# How the biaxial strain in the (0001) plane sets the density of Sb2S3 (R-3m)

The aim here is to find the biaxial strain in the (0001) plane at which Sb2S3 (R-3m) has a density of 4.73 g/cm³, to within 0.01 g/cm³, using r2SCAN+D3(BJ) in VASP. Runs are only possible at the following settings: -2.4, -1.2, 0, +1.2 and +2.4 %.

A first calculation at 0 % yields 4.67 g/cm³.

So far the value is too low. Since stretching a crystal usually lowers its density, the next run moves to the side that this points to, with -1.2 %, and gives 4.73 g/cm³. This is close enough to the target of 4.73 g/cm³, within the tolerance, and the search ends after two runs.